Setting the band gap of Ba2TiSnO6 (P4/mmm) by biaxial strain in the (001) plane

At which biaxial strain in the (001) plane does the band gap of Ba2TiSnO6 (P4/mmm) reach 1.881 eV, within 0.006 eV? Calculations with AM05 in VASP answer this question. For this search, the permitted settings are -1, 0, +1 and +2 % and no others.

The search begins at 0 %, which gives 1.859 eV. This is below the target, and one run does not show which way to go, so a second run is made at +2 %. It gives 1.760 eV. The last step went the wrong way, so the next run is at -1 %, on the other side. It gives 1.878 eV. This lies within the tolerance, and the search ends here.